### A prescribed in-plane stress for ZrTiN2 (Cmmm) and the biaxial strain in the (010) plane required to reach it

Calculations with r2SCAN, performed with VASP 6.6.1, are used to establish at which biaxial strain in the (010) plane the in-plane stress of ZrTiN2 (Cmmm) comes to −3.1 GPa within 0.5 GPa. The settings open to calculation are restricted to -1, -0.5, +0.5 and +1 %.

The starting point is +0.5 %, for which 2.6 GPa is found. Because the current result is too high and more stretching needs more tensile stress, the search proceeds to −1 %. The value found there is −5.5 GPa.

From a straight line through the two most recent results, the target is expected at about −0.56 %. At −0.5 %, the closest setting available, −2.8 GPa is obtained. The tolerance is thereby met, and no further runs are needed.